Calculations with r2SCAN in the unnamed plane-wave code search 12 crystals of space group P4mm for a formation energy of -2.97 eV/atom, within 0.10 eV/atom. One candidate is calculated at a time. For each candidate, the mean nearest-neighbour distance was calculated earlier. These values appear below.

```
candidate   mean nearest-neighbour distance (Å)
MgTiO3                                   1.8743
TiCuRhW                                  2.6057
Ba2SrTi3O9                               2.0783
Hf3TiC2N2                                2.1912
Ti2CuAg                                  2.6802
Sr2SnBiP2                                2.6901
Ni2Pt2SiGe                               2.3437
NiRuSi2                                  2.3280
Th2BrN2Cl                                2.6606
HfTi2RuN4                                2.0812
Al3NiCuIr                                2.5285
In3Cu3Sn2                                2.8682
```

Earlier results for crystals of space group P4mm suggest a rule. A larger mean nearest-neighbour distance mostly comes with a higher formation energy. Candidates were chosen with this in mind. The first calculation, for Al3NiCuIr, gives -0.66 eV/atom. This lies above the target. A smaller mean nearest-neighbour distance is needed. MgTiO3 has 1.8743 Å and gives -2.99 eV/atom. The crystal meets the condition. The search took two runs.